### What pressure gives Mg3GeO4 (Cm) the volume per atom we want?

The aim is to find the pressure that gives Mg3GeO4 (Cm) a volume per atom of 10.28 Å³, within 0.04 Å³. This is worked out with a series of calculations using rev-vdW-DF2 in VASP 6.6.1. The possible settings are 0, 3, 6 and 9 GPa. Runs at other values are not an option.

At 0 GPa, the first calculation comes out at 10.86 Å³. Physics gives a clear hint here, since pressure lowers the volume per atom. As the value so far is too high, the next step is 3 GPa, which yields 10.53 Å³.

Drawing a straight line through the last two results puts the target near 5.3 GPa. We take 6 GPa, the closest setting on offer, and get 10.27 Å³. With this result inside the tolerance, the search is complete after three runs.